The task is to identify which of 15 films with (100) faces reaches a minimum direct gap of 0.69 eV within 0.10 eV. Calculations with LDA in SIESTA treat one candidate at a time. For each candidate, the mean nearest-neighbour distance is known from earlier calculations and is given below.

```
candidate,crystal structure,film,mean nearest-neighbour distance (Å)
Cd3Br4F2(100),I4/mmm,11.9 Å,2.38
ZnSiO3(100),C2/m,17.6 Å,1.79
ZnO(100),P4_2/mnm,5.5 Å,1.85
HfO2(100),P4_2/nmc,8.8 Å,2.03
Sc5InN6(100),C2/m,6.8 Å,2.19
GaInTeS(100),Pmn2_1,8.2 Å,2.58
Y3P3Se2O10(100),–,"10 Å, Se at the surface",1.74
TiO2(100),Pbcn,4.6 Å,1.78
GeO2(100),rutile,6.7 Å,1.85
Al2Ga2In2Sb3As3(100),–,"8 Å, Sb at the surface",2.51
Ga2O3(100),C2/m,11.9 Å,1.86
HfWO4(100),P4/nmm,3.5 Å,1.97
Al2Ga2In2As3P3(100),–,"8 Å, P at the surface",2.41
SnO2(100),rutile,11.9 Å,2.05
Y3P3S2O10(100),–,"10 Å, S at the surface",1.72
```

Within films with (100) faces, earlier results link a larger mean nearest-neighbour distance to a smaller value of minimum direct gap in most cases. The candidates are chosen accordingly.

1. For Y3P3S2O10(100), the first candidate, the calculation gives 2.62 eV.
2. Because the result is too high, Cd3Br4F2(100) is calculated next. Its mean nearest-neighbour distance of 2.38 Å is larger, and it yields 1.79 eV.
3. The result lies above the target. The search therefore moves to GaInTeS(100), whose mean nearest-neighbour distance is larger at 2.58 Å, and obtains 0.64 eV.

With this result the search for a crystal matching 0.69 eV is complete.